The question was which of 11 single layers had an effective hole mass of 1.245 mₑ, within 0.070 mₑ. We calculated the effective hole mass one candidate at a time, with PBE in Quantum ESPRESSO.

Earlier calculations had already given us the minimum direct gap of all the candidates. They are listed here.

```
candidate  minimum direct gap (eV)
HfTiS4                        0.49
In2NCl                        0.93
GaN                           2.47
HfSe2                         1.52
Al2NCl                        2.63
Ga2SeS                        2.13
Ga2NCl                        2.17
HgCl2                         2.45
BaGeO2                        2.21
Sc2TeSeS                      1.34
MgCl2                         5.98
```

The choice was guided by earlier results for single layers, where those with a larger minimum direct gap mostly also had a larger effective hole mass.

The search began with HfSe2, at 0.183 mₑ.

The value was too low. Next came Al2NCl, a crystal with a larger minimum direct gap (2.63 eV), and it gave 1.232 mₑ.

So this was the crystal we had been looking for.